Which of 10 films that contain arsenic has an electron affinity of 3.813 eV, to within 0.040 eV? We calculate the electron affinity with LAK in VASP 6.6.1, one candidate at a time. The atomic positions and cell shapes come from an earlier relaxation with LDA. For each candidate, the table lists the band gap from earlier calculations.

| candidate | crystal structure | film | band gap (eV) |
|---|---|---|---|
| AlIn2As2P(010) | Cm | 8.3 Å | 1.70 |
| Al4As3N(10-10) | – | 14 Å, N at the surface | 1.71 |
| AlBAs2(11-20) | R3m | 12.8 Å | 0.54 |
| Al4As3P(10-10) | – | 14 Å, P at the surface | 2.18 |
| ZnGeAs2(110) | – | 8 Å, As at the surface | 0.63 |
| Al2InSb2As(100) | I-4m2 | 8.6 Å | 0.95 |
| Zn2Ge2BiAs3(110) | – | 8 Å, Bi at the surface | 0.30 |
| Al4SbAs3(10-10) | – | 14 Å, Sb at the surface | 1.06 |
| AlAs(10-10) | – | 14 Å, As at the surface | 2.03 |
| GaIn2As3(100) | I-4m2 | 8.3 Å | 1.35 |

To choose the next candidate, we use a trend seen in earlier results for films that contain arsenic: where the band gap is larger, the electron affinity is mostly smaller. The first candidate is Al4As3N(10-10), and its electron affinity comes out as 3.210 eV. Since we are below the target, we choose a crystal with a smaller band gap. ZnGeAs2(110), at 0.63 eV, gives 4.521 eV. A straight line through the last two results puts the target at a band gap of about 1.21 eV. Among the crystals left, GaIn2As3(100) comes nearest, with 1.35 eV, and it gives 3.778 eV. This value is within the tolerance, so this crystal is the one we wanted.